Finding the biaxial strain in the (001) plane at which BaSrIrO4 (I4mm) reaches the wanted volume per atom

Using PBEsol in the unnamed code, I looked for the biaxial strain in the (001) plane that brings the volume per atom of BaSrIrO4 (I4mm) to 13.989 Å³, to within 0.050 Å³. I should say that runs are possible at -2.4, -1.2, 0, +1.2 and +2.4 % and at nothing in between.

The first run, at 0 %, gave 14.234 Å³. The value so far is too high. Since stretching a crystal usually gives it more volume, the next setting belongs on the side that corrects this, so I tried -2.4 %, which gives 13.748 Å³. Going by a straight line through the last two points, the target should be reached near -1.2 %. The nearest available setting, -1.2 %, gave 13.989 Å³. That meets the target within the tolerance, so there was no need to go further. In all, the search used three runs.